The aim is to find, among 14 films with (11-20) faces, a crystal whose surface energy is 1.54 J/m² to within 0.08 J/m². Candidates were calculated one after another using r2SCAN in VASP 6.6.1.

The mean nearest-neighbour distance of each candidate is known from earlier calculations and is listed in the table below.

| candidate | crystal structure | film | mean nearest-neighbour distance (Å) |
|---|---|---|---|
| AlInO3(11-20) | R3m | 6.5 Å | 1.87 |
| SrAgAs(11-20) | P6_3/mmc | 8.9 Å | 2.75 |
| Cu2AsCl(11-20) | P3m1 | 5.0 Å | 2.31 |
| Ag2F(11-20) | CdI2 type | 7.4 Å | 2.43 |
| AlB2(11-20) | P6/mmm | 7.5 Å | 1.90 |
| TaNbCN(11-20) | P3m1 | 8.9 Å | 2.14 |
| ZrTi2(11-20) | P-6m2 | 9.4 Å | 2.78 |
| InN(11-20) | wurtzite | 5.4 Å | 2.10 |
| CdHg2Te3(11-20) | P3m1 | 6.9 Å | 2.79 |
| B3SbAs2(11-20) | P3m1 | 5.2 Å | 2.08 |
| YTeCl(11-20) | P6_3mc | 6.4 Å | 2.73 |
| Sn3Te2Se(11-20) | P-3m1 | 6.5 Å | 2.97 |
| ZnCuTe2(11-20) | P3m1 | 8.3 Å | 2.53 |
| TiAl2Co(11-20) | R3m | 7.1 Å | 2.42 |

In earlier results for films with (11-20) faces, crystals with a larger mean nearest-neighbour distance have mostly shown a lower surface energy. This observation is used to choose among the candidates.

The value obtained for Ag2F(11-20), the starting candidate, is 0.79 J/m².

The value lies below the target. InN(11-20), whose mean nearest-neighbour distance is smaller at 2.10 Å, is therefore calculated next and gives 1.57 J/m².

For InN(11-20), the value of 1.57 J/m² is close enough to 1.54 J/m², and the search is complete.